Which share of Al replaced by Pb gives Al4Sb3As (I-42m) a lattice parameter a of 6.2100 Å, within 0.0080 Å? Runs with PBEsol in VASP settle it. Only 0, 6.25, 12.5 and 25 % are available as settings for the runs.

At 0 %, the first result is 6.0475 Å.

The first run used an end setting of the range and its result was too low, so only settings on one side remain. The next is 12.5 %, which gives 6.1325 Å.

From a straight line through the last two points, the target lies at about 23.9 %. At 25 %, the nearest available setting, the run gives 6.2140 Å.

The result is close enough to 6.2100 Å, and the search ends here.